For TiVSi4 (F222), we want a mean nearest-neighbour distance of 2.477 Å (within 0.001 Å) and ask which pressure gives it. Calculations with MACE-MPA-0 in MACE 0.3.16 were used to find out. Our choice was restricted to the settings we could actually run, which were 0, 1.5, 3 and 6 GPa.

We started at 0 GPa and got 2.501 Å. Our current value is too high. From physics we expect that pressure usually brings the atoms closer together. Following that, we chose 3 GPa, and it gave 2.489 Å. A linear estimate based on the last two runs gives about 6.0 GPa. We ran 6 GPa, as close to that as possible, and obtained 2.477 Å. This is close enough to 2.477 Å, and we are done after three runs.